## K2SnI6 (P2_1/c): matching a target formation energy by varying the share of K replaced by Rb

The task was to set the share of K replaced by Rb so that K2SnI6 (P2_1/c) had a formation energy of -1.150 eV/atom, within 0.001 eV/atom. Calculations with r2SCAN in VASP answered it. We could run the calculations at 0, 25, 50, 75 and 100 % and at no other settings.

The first run was at 75 %. It gave -1.171 eV/atom. This was too low. With one run only, the direction was unknown. A run at 25 % gave -1.156 eV/atom. Fitting a straight line to the last two points gave about 5 %. At 0 %, the nearest available setting, the value was -1.150 eV/atom. This lay within the tolerance of the target, so we stopped.